# Search over number of layers for a given minimum direct gap of Ga2SeS (P6_3mc)

The question addressed here is at which number of layers the minimum direct gap of Ga2SeS (P6_3mc) comes to 2.17 eV, allowing a deviation of 0.07 eV. Calculations with HSE06@PBE, run in GPAW 26.7.0, are used to answer it. The geometries come from an earlier relaxation with PBE+D3(BJ) and were kept as they were for the present calculations. The settings available for runs are 1, 2, 3 and 4 layers, and each run uses exactly one of them.

The search begins at 4 layers, where the result is 1.90 eV.

The search began at one end of the settings, where the result turned out too low. Only one direction was left open after that, and the following run, at 3 layers, gave 2.17 eV. That result lies close enough to the target of 2.17 eV, and no further runs were needed.